Selecting from films with (110) faces by ionisation energy

Among 10 films with (110) faces, one with an ionisation energy of 5.30 eV, within 0.10 eV, is sought. The ionisation energy is obtained with optB88-vdW in SIESTA, one candidate per run. The crystal structures were relaxed with PBE before these calculations.

The following values of the band gap come from earlier calculations on the candidates.

| candidate | crystal structure | film | band gap (eV) |
|---|---|---|---|
| YNbO4(110) | C2/c | 14.4 Å | 3.5 |
| In2AsP(110) | I-42d | 8.6 Å | 1.0 |
| HgTe(110) | zinc blende | 4.7 Å | 1.6 |
| TiPtSi(110) | half-Heusler | 10.4 Å | 0.2 |
| LiGaS2(110) | I-42d | 10.0 Å | 2.7 |
| SiC(110) | zinc blende | 9.3 Å, H-capped | 2.2 |
| MgHfN2(110) | I-42d | 8.6 Å | 1.3 |
| Ca3BN3(110) | P4/mmm | 10.1 Å | 0.9 |
| SiO2(110) | I-4 | 12.5 Å | 3.8 |
| ScAuGe(110) | half-Heusler | 4.4 Å | 0.4 |

The choice is guided by earlier results for films with (110) faces: a higher ionisation energy is mostly found where the band gap is larger. For the first candidate, TiPtSi(110), the ionisation energy comes out as 4.06 eV. Below target. Next is MgHfN2(110), chosen for its larger band gap (1.3 eV), with the result 3.88 eV. The value for MgHfN2(110) went the wrong way, which shows that band gap does not fully determine the result. The search continues. Since the value is below the target, a crystal with a larger band gap is chosen next. This is SiC(110) (2.2 eV), which gives 5.34 eV. With this result the target of 5.30 eV is met, and the search stops after three runs.